Which biaxial strain in the (0001) plane gives MoP (WC type) a volume per atom of 14.22 Å³, within 0.02 Å³? Runs with PBE in VASP settle it. Calculations can be done at -2.25, -1.5, -0.75 and 0 % and at no other setting.

First run: 0 %, result 14.54 Å³. The value so far is too high. Since stretching a crystal usually gives it more volume, the next setting is -0.75 %. It gives 14.38 Å³.

A straight line through the last two runs reaches the target at about -1.50 %. The nearest available setting is -1.5 %, which gives 14.23 Å³. The result lies within the tolerance, so no further run is needed.